Among 11 sheets that contain sulfur, a crystal with an ionisation energy of 7.8 eV within 0.1 eV is sought. The ionisation energy is obtained for one candidate after another from PBE0@PBE calculations in GPAW. The crystal structures used here had previously been relaxed with r2SCAN+D3(BJ).

The table below lists the band gap of each candidate, as known from earlier calculations.

```
candidate          form  band gap (eV)
Hf2Se3S    single layer            2.1
Sb4Se3S3       2 layers            2.1
HfS3       single layer            2.7
Sn2Se3S        2 layers            2.2
GeSn3S8        2 layers            2.7
Pd3P2S8    single layer            3.7
W3MoS8         2 layers            2.5
Zr2Se3S        2 layers            2.1
InS        single layer            3.3
WSeS           2 layers            2.4
ZrSn3S8    single layer            2.5
```

Previous results for sheets that contain sulfur suggest that a larger band gap is mostly accompanied by a higher ionisation energy. The next candidate is chosen on this basis. The search begins with ZrSn3S8. Its ionisation energy is calculated as 7.6 eV. To raise the result, the next crystal has a larger band gap: HfS3, at 2.7 eV. Its calculation gives 6.8 eV. Against the expected tendency, HfS3 gives a result further from the target. The band gap evidently does not determine the outcome on its own, and the search proceeds. Since the result falls short of the target, the next candidate should have a larger band gap. This is InS (3.3 eV), which gives 7.2 eV. With the result too low, a candidate with a larger band gap is selected, namely Pd3P2S8 at 3.7 eV. It yields 7.8 eV. This crystal matches the target of 7.8 eV within the tolerance. The search ends after four runs.